## Ga4InAs5 (R3m): the strain along [1-100] under uniaxial stress that gives a chosen volume per atom

This search looks for the strain along [1-100] under uniaxial stress that gives Ga4InAs5 (R3m) a volume per atom of 24.89 Å³, within 0.02 Å³. All runs use PET-OMat-S in UPET 0.3.1. The choice is limited to -1.6, -0.8, 0, +0.8 and +1.6 %. Runs at other settings are not possible.

The first run is at 0 %. It gives 24.99 Å³.

Stretching a crystal usually gives it more volume. The value so far is too high. So -0.8 % is tried next. It gives 24.89 Å³.

This is close enough. The search is complete after two runs.